For SiO2 (rutile), the mean nearest-neighbour distance depends on biaxial strain in the (100) plane. The aim is a value of 1.7641 Å, within 0.0010 Å. The calculations are done with LDA in the unnamed code. The settings at which a calculation may be performed are restricted to -1, -0.5, 0, +0.5 and +1 %.

The first run is at 0 %. It gives 1.7539 Å. So far the result was too low. It is known that stretching a crystal usually moves its atoms apart. That pointed to +0.5 % as the next setting. The run gave 1.7590 Å. The last two runs give a straight line. That line hits the target at roughly +1.00 %. So the next run is at +1 %. It yields 1.7641 Å. The target is met within the tolerance. That ends the search after three runs.